**Tuning the lattice parameter b of Al2Co (Cmmm) by varying the pressure**

A value of the pressure is looked for at which the lattice parameter b of Al2Co (Cmmm) lies within 0.0200 Å of 12.1768 Å. The calculations are done in VASP with r2SCAN. Runs are restricted to a fixed set of settings, namely 0, 5, 10 and 15 GPa.

First, the calculation is run at 0 GPa, giving 12.3054 Å.

A value that is too high has been obtained. As pressure usually shortens the lattice parameters, the next run is made at 10 GPa. This run yields 12.0694 Å.

By a linear estimate through the last two points, about 5.4 GPa would be needed. The run is therefore made at 5 GPa, the nearest available setting, and gives 12.1866 Å.

The result is close enough to the target, 12.1768 Å, and no further runs are needed. In total, three runs were made.